Finding the biaxial strain in the (100) plane that gives MnFe2Co (Cmmm) a target density of states near the Fermi level

Using GPAW 26.7.0 with PBEsol, we search for the biaxial strain in the (100) plane at which MnFe2Co (Cmmm) has a density of states near the Fermi level of 1.28 states/eV per atom, to within 0.01 states/eV per atom. Runs can be done at 0, +1.5, +3 and +4.5 %, but not at any setting in between or beyond.

We start at 0 % and get 1.34 states/eV per atom. Starting at one end of the range gave a value above what we want. From here the search can only go one way, so we try +3 %. The result is 1.22 states/eV per atom.

A straight line through the last two runs reaches the target at about +1.5 %. The nearest available setting is +1.5 %, which gives 1.27 states/eV per atom. That meets the target of 1.28 states/eV per atom. The search is complete after three runs.